The question is which of 16 crystals of space group P3m1 has a longitudinal speed of sound of 6.499 km/s, within 0.200 km/s. The longitudinal speed of sound is calculated with PET-OMat-S in UPET, one candidate after the other.

For all candidates, the mean atomic mass is known in advance:

```
candidate,mean atomic mass (u)
CrFeCN,33.5
Si3Ge2Sn,58.0
In3SbAsP,95.4
AlAuTe2,119.8
InSbAsN,81.4
Cd2Hg2Te3Se,136.0
Ni2AgIr3,133.7
Mg2SeS,39.9
Sc4AlGa3N8,33.0
Al2GaAs2N,47.9
HfTaCrN3,75.6
Ti2CrSiC4,28.0
TiCo8W3,89.2
Mg5Zn3SeS7,38.8
ZrVN2,42.5
AlGa2AsP2,50.5
```

The choice follows a trend seen in earlier results for crystals of space group P3m1. When the mean atomic mass is higher, the longitudinal speed of sound is mostly lower.

1. First we calculate AlGa2AsP2. The longitudinal speed of sound is 5.845 km/s.
2. Too low. We pick a candidate with a lower mean atomic mass, CrFeCN (33.5 u). The result is 6.393 km/s.

This is the one that was looked for. The search stops after two runs.